Search among crystals that contain indium for a target transverse speed of sound

Task: find which of 9 crystals that contain indium has a transverse speed of sound of 3.26 km/s, within 0.05 km/s. The transverse speed of sound is calculated for one candidate at a time with PBEsol in the unnamed code. The mean atomic mass is already known for all candidates and is listed as follows.

```
candidate    structure  mean atomic mass (u)
La2ScInO6       P2_1/c                  53.4
In2SbAs         Pmn2_1                 106.6
LiInSe2       I4_1/amd                  69.9
LuIn3C3       P6_3/mmc                  79.4
InPO4         I4_1/amd                  35.0
GaIn6P7             R3                  69.7
InPd5            P-62m                 107.8
In4BiAs3         P-43m                 111.6
InBi       zinc blende                 161.9
```

Among crystals that contain indium, a higher mean atomic mass has mostly gone with a lower transverse speed of sound in earlier results, and the search uses this to choose the next candidate. The first candidate is InPO4. Its transverse speed of sound comes out as 3.40 km/s. Too high. Moving to a higher mean atomic mass, La2ScInO6 (53.4 u) is calculated and yields 3.25 km/s. The search ends here with this crystal. Total: two runs.